The exercise asked which of 14 crystals that contain magnesium had a minimum direct gap of 3.670 eV, within 0.100 eV. The minimum direct gap was calculated with r2SCAN in VASP, one candidate at a time.

The table below lists the volume per atom of each candidate, taken from earlier calculations.

| candidate | structure | volume per atom (Å³) |
|---|---|---|
| MgSiAsP | I2_12_12_1 | 22.017 |
| MgCdO2 | R3m | 14.017 |
| YbMg2Sb2 | P-3m1 | 28.032 |
| MgCd2Te3 | P6_3mc | 34.770 |
| MgAlGaS4 | R3m | 20.366 |
| MgCdGe2O4 | Pm | 14.207 |
| MgSc2N2F2 | F-43m | 13.116 |
| MgCdS2 | P-4m2 | 23.952 |
| Na2MgSiO4 | C222_1 | 12.735 |
| MgSnO3 | R-3 | 11.282 |
| Mg4HfSiO8 | F-43m | 10.414 |
| La2MgTiO6 | R-3 | 12.130 |
| MgCdHgTe3 | Imm2 | 34.825 |
| Mg6WTeO12 | R-3 | 10.896 |

For crystals that contain magnesium, earlier results indicated that a larger volume per atom mostly went with a smaller minimum direct gap. We used this to choose among the candidates.

For the first candidate, Mg4HfSiO8, the calculation gave 5.258 eV. Being too high, the result led to the choice of MgAlGaS4, a crystal with a larger volume per atom of 20.366 Å³, which yielded 0.458 eV. The linear estimate from the last two runs was a volume per atom of about 13.706 Å³. Among the crystals left, MgCdO2, at 14.017 Å³, was nearest, and its calculation gave 1.184 eV. The value lay below the target, so the search moved to a smaller volume per atom. For MgSnO3, with 11.282 Å³, the calculation gave 3.735 eV. With the value inside the tolerance around the target of 3.670 eV, this crystal was the answer, found after four runs.